Here the strain along [100] under uniaxial stress serves as the setting to be tuned. The goal is a density of 8.514 g/cm³ for Ba2SrHf4PbO12 (I4/mmm), within 0.006 g/cm³, as calculated with PBE in Quantum ESPRESSO. The available runs cover the settings -2.4, -1.6, -0.8 and 0 %. No other setting can be run.

The first run, at 0 %, gives 8.431 g/cm³. The last result was too low. The correction follows from the fact that stretching a crystal usually lowers its density. The next run was made at -1.6 %. This gave 8.495 g/cm³.

A straight line through the last two runs reaches the target at about -2.08 %. The nearest available setting is -2.4 %, which gives 8.527 g/cm³. Between the neighbouring settings -2.4 % and -1.6 %, the result passes the target of 8.514 g/cm³. Neither of the two results is close enough to count. The closest is the one for -2.4 %, at 8.527 g/cm³. The target would be reached at about -2.08 % if the result varied linearly between them.

The table that follows records each run in the sequence in which it was performed.

```
strain (%)	density (g/cm³)
0	8.431
-1.6	8.495
-2.4	8.527
```